The task is to find the strain along [001] under uniaxial stress at which Ga2O3 (C2/m) has a transverse strain of -0.174 %, within 0.040 %. For this, calculations are made with GFN1-xTB in tblite. Calculations can be run only at the following settings: -1.5, -0.75, +0.75 and +1.5 %.

At +1.5 %, the first run gives -0.401 %. The result obtained so far is too low. This can be corrected by using the fact that a crystal that is stretched in one direction usually shrinks across it. On that basis -0.75 % is chosen, giving 0.209 %. A linear estimate from the last two runs puts the target at about +0.66 %. Since the nearest setting that can be used is +0.75 %, the next run is made there. It gives -0.201 %. The required accuracy has been reached, and the search is finished with three runs.